# Selecting one of the films with (11-20) faces by its electron affinity

The problem is to find which of 15 films with (11-20) faces has an electron affinity of 4.6 eV, within 0.1 eV. The electron affinity is calculated with HSEsol in the unnamed plane-wave code, for one candidate at a time. It should be mentioned that the crystal structures had been relaxed with PBE before these values were calculated. We begin from the values of band gap found in earlier calculations, which are given for each candidate in the table.

| candidate | crystal structure | film | band gap (eV) |
|---|---|---|---|
| ZnAlInO4(11-20) | R3m | 8.2 Å | 3.10 |
| AlIn4Sb3As2(11-20) | R3m | 4.5 Å | 1.84 |
| LiGaTe2(11-20) | – | 11 Å, Te at the surface | 1.35 |
| Ga3SbAs2(11-20) | P3m1 | 6.3 Å | 0.76 |
| CsKPtBr3Cl3(11-20) | R3m | 3.7 Å | 3.19 |
| GaInAs2(11-20) | R3m | 8.4 Å | 1.51 |
| YScIn2N4(11-20) | – | 7 Å, Y at the surface | 2.06 |
| AlInO3(11-20) | R3m | 9.8 Å | 2.71 |
| Li5Ga5Te8S2(11-20) | – | 11 Å, S at the surface | 1.48 |
| LaAgO2(11-20) | P6_3/mmc | 9.6 Å | 3.57 |
| HgZnTe2(11-20) | R3m | 11.3 Å | 1.47 |
| Al2Ga2InSb5(11-20) | R3m | 8.9 Å | 1.24 |
| CoAgO2(11-20) | P6_3/mmc | 4.3 Å | 1.40 |
| SnPb4Te2Se3(11-20) | R3m | 8.9 Å | 1.43 |
| Si2GeSn(11-20) | P3m1 | 10.3 Å, H-capped | 1.59 |

Earlier results for films with (11-20) faces show that those with a larger band gap mostly have a smaller electron affinity. This guides the choice of the next candidate.

The first calculation, for GaInAs2(11-20), yields an electron affinity of 3.8 eV. The value lies below the target, which points to a crystal with a smaller band gap. For Ga3SbAs2(11-20), with 0.76 eV, the result is 4.5 eV. This crystal is therefore the one sought, and the search ends here.